**Films with (11-20) faces: selection by ionisation energy**

Which of 13 films with (11-20) faces has an ionisation energy of 4.022 eV within 0.100 eV? Candidates calculated in turn with PBE using SIESTA. Relaxation was done separately, with PBEsol. Known values of band gap from previous calculations, per candidate:

```
candidate,crystal structure,film,band gap (eV)
Si3C(11-20),P3m1,6.7 Å,0.152
Li2NbBiO6(11-20),R-3,7.8 Å,0.985
AlAs(11-20),wurtzite,8.0 Å,1.725
GeTe(11-20),R3m,8.3 Å,0.608
ZnCdTe2(11-20),R3m,4.4 Å,2.527
SrIn2P2(11-20),P6_3/mmc,8.2 Å,0.379
InN(11-20),wurtzite,5.3 Å,0.459
GaInS3(11-20),R3c,12.7 Å,1.486
ScInN2(11-20),R-3m,9.8 Å,0.492
HfZnO3(11-20),R3c,7.9 Å,3.072
Cd4As2S(11-20),P3m1,11.1 Å,0.609
Na2Li2TeSe(11-20),R3m,9.4 Å,2.423
GeSn(11-20),P3m1,"6.5 Å, H-capped",1.070
```

Earlier results for films with (11-20) faces show that a larger band gap mostly goes with a higher ionisation energy. This guides the choice of candidates here.

The first candidate, HfZnO3(11-20), gives 6.148 eV.

Above target, so smaller band gap next: GeSn(11-20), band gap 1.070 eV, gives 4.617 eV.

Estimate by straight line: band gap ≈ 0.292 eV. Next SrIn2P2(11-20) (0.379 eV): 3.316 eV.

From the last two results, linearly, target at band gap ≈ 0.754 eV. Cd4As2S(11-20) comes closest with 0.609 eV and gives 4.873 eV.

Linear estimate: band gap about 0.483 eV. Closest remaining candidate ScInN2(11-20) (0.492 eV): 4.015 eV.

That meets the target of 4.022 eV, so this crystal is the one looked for. Stopped after five runs.